**Biaxial strain in the (001) plane as a route to a target volume per atom in PbS (rock salt)**

Calculations with PET-OMat-S in UPET 0.3.1 are used to find the biaxial strain in the (001) plane at which PbS (rock salt) has a volume per atom of 27.02 Å³. A deviation of up to 0.05 Å³ is accepted. The available settings are -1, -0.5, 0, +0.5 and +1 %, and no others can be run.

At -0.5 %, the first value is 26.80 Å³. The current result is too low, and stretching a crystal usually gives it more volume. The search therefore continues with 0 %, which gives 27.05 Å³. That meets the target within the tolerance, so the search finishes with two runs. By interpolation, the setting for exactly 27.02 Å³ is about -0.060 %.